GaCuO2 (R-3m): the share of Ga replaced by Al is sought at which the band gap equals 1.30 eV within 0.05 eV. Runs use LDA in CP2K. The available settings are limited to 0, 33.3, 66.7 and 100 %.

The search begins at 100 %, with a result of 1.99 eV. Run one sat at the edge of the available settings and came out too high. With one side left to search, 33.3 % is next. Result: 1.30 eV. This meets the target. Result: 33.3 %, 1.30 eV, after two runs.